Search over biaxial strain in the (0001) plane for a set maximum zone-centre phonon frequency without LO shift in Sb2Te2S (R3m)

We want the biaxial strain in the (0001) plane that brings the maximum zone-centre phonon frequency without LO shift of Sb2Te2S (R3m) to 211.75 cm⁻¹, give or take 0.60 cm⁻¹. Calculations with PBE+D3(BJ), run in VASP, are used to find it. We can run at -0.5, 0, +0.5 and +1 % and at no other settings.

A first calculation at 0 % comes out at 210.08 cm⁻¹. Too low so far. A second run at +0.5 % is needed to see which way to move. Result: 207.36 cm⁻¹. A straight line through the last two runs reaches the target at about -0.31 %. The nearest setting available is -0.5 %, which gives 212.89 cm⁻¹. Search ends without a match. The target of 211.75 cm⁻¹ falls between the results for -0.5 % and 0 %, adjacent settings, and both miss by more than the tolerance. Best available: -0.5 %, giving 212.89 cm⁻¹. Linear interpolation puts the target at roughly -0.30 %.